Using GPAW 26.7.0 with PBE, 8 films that contain aluminium are screened one at a time for a band gap of 0.59 eV, within 0.05 eV.

From earlier calculations, the mean nearest-neighbour distance of each candidate is:

<table>
<tr><th>candidate</th><th>crystal structure</th><th>film</th><th>mean nearest-neighbour distance (Å)</th></tr>
<tr><td>AlPt(001)</td><td>P2_13</td><td>4.9 Å</td><td>2.5273</td></tr>
<tr><td>LaMgAlAu(110)</td><td>F-43m</td><td>10.2 Å</td><td>2.9428</td></tr>
<tr><td>KAlMo2O8(10-10)</td><td>P-3m1</td><td>4.9 Å</td><td>1.8038</td></tr>
<tr><td>AlP(110)</td><td>zinc blende</td><td>11.7 Å</td><td>2.3591</td></tr>
<tr><td>Ba3Al3SiGe2(10-10)</td><td>R32</td><td>6.6 Å</td><td>2.7978</td></tr>
<tr><td>Al2Ga3As5(11-20)</td><td>R3m</td><td>8.1 Å</td><td>2.4708</td></tr>
<tr><td>LiAlS2(11-20)</td><td>R3m</td><td>3.8 Å</td><td>2.3345</td></tr>
<tr><td>Zr9AlCd2(111)</td><td>–</td><td>8 Å, Cd at the surface</td><td>3.0152</td></tr>
</table>

Among films that contain aluminium, a larger mean nearest-neighbour distance has mostly gone with a smaller band gap in earlier results, and the search uses this as a guide. The first candidate is LaMgAlAu(110), and its band gap comes out as 0.00 eV. The value is below target. A smaller mean nearest-neighbour distance should help, so AlPt(001) (mean nearest-neighbour distance 2.5273 Å) was run next and gives 0.00 eV. With the result too low, the search moves to LiAlS2(11-20), whose mean nearest-neighbour distance is 2.3345 Å, a smaller value. It yields 3.53 eV. Linear estimate from the last two results: a mean nearest-neighbour distance of about 2.4951 Å. The closest candidate left is Al2Ga3As5(11-20), at 2.4708 Å, which yields 1.12 eV. After four runs, the search ends without a candidate. The guiding rule and the data collected place the required mean nearest-neighbour distance between 2.4708 Å and 2.5273 Å, and no remaining untried candidate lies there. Closest result: Al2Ga3As5(11-20), with 1.12 eV.